The band gap of MgZnCd2S4 (P3m1) should come to 2.36 eV, within 0.03 eV. Runs with PBEsol in GPAW 26.7.0 search for the thickness of a film with (11-20) faces that gives it. We can run at 4, 6, 8 and 10 Å only.

The first run, at 10 Å, gives 2.06 eV.

The opening run took the outermost setting and fell short of the target. This leaves a single direction open. Moving to 8 Å gives 2.21 eV.

Still short of the target, the search goes further to 6 Å: 2.34 eV.

This is within tolerance of the target, so the search ends.

In order of execution, the runs described above were:

```
thickness (Å)  band gap (eV)
10                      2.06
8                       2.21
6                       2.34
```